# Finding the pressure that gives MgZnTe2 (R3m) a chosen mean nearest-neighbour distance

The task is to find the pressure at which MgZnTe2 (R3m) has a mean nearest-neighbour distance of 2.6443 Å, within 0.0010 Å, using PBEsol in VASP. The choice is limited to 0, 0.5, 1 and 1.5 GPa, since runs are possible only there.

The first result, at 0 GPa, is 2.6707 Å. 1 GPa comes next and gives 2.6522 Å. It was chosen because the value so far is too high and pressure usually brings the atoms closer together. Through the last two results, a straight line meets the target at about 1.43 GPa, so the next run is at 1.5 GPa. It gives 2.6436 Å. This meets the target of 2.6443 Å within the tolerance after three runs.